## Searching crystals that contain antimony for a target shear modulus

In this example we had 15 crystals that contain antimony and wanted to find one with a shear modulus of 42.5 GPa, within 1.0 GPa. We calculated the shear modulus with SevenNet-l3i5 in SevenNet 0.13.0, one candidate at a time.

The volume per atom of each candidate was already known from earlier calculations. We listed these values in the table below.

| candidate | structure | volume per atom (Å³) |
|---|---|---|
| MnSbO3 | P6_3/mmc | 13.5 |
| Ni3Sn2Sb | P6/mmm | 17.9 |
| AlGa2InSb2As2 | Cm | 28.2 |
| Al2In4Sb3N3 | Cm | 21.7 |
| BiSbTe3 | Immm | 33.6 |
| In3Sb2P | Pmm2 | 33.0 |
| Li2Au2Sn2Sb3As | Fmm2 | 26.8 |
| Al2SbAs | P3m1 | 26.9 |
| LaZnSbO | P4/nmm | 21.8 |
| SbNO | I2_12_12_1 | 20.5 |
| K2Mg2SbAs | Imma | 30.5 |
| Ga5InSb3As2P | Cm | 26.8 |
| VNiSb | half-Heusler | 17.1 |
| BaNa2CdSb2 | Pmc2_1 | 32.0 |
| GaSb | zinc blende | 29.3 |

Among crystals that contain antimony, a larger volume per atom had mostly gone together with a lower shear modulus in earlier results. This pattern helped us decide which candidate to try.

As the first candidate we took Ga5InSb3As2P. The result was 23.6 GPa. Too low. We moved to a crystal with a smaller volume per atom and chose Ni3Sn2Sb, at 17.9 Å³. Its result was 29.6 GPa. Since the value was too low, the next candidate needed a smaller volume per atom. We took MnSbO3 (13.5 Å³), which gave 43.0 GPa. Since this matched the target of 42.5 GPa closely enough, we had found the crystal we wanted.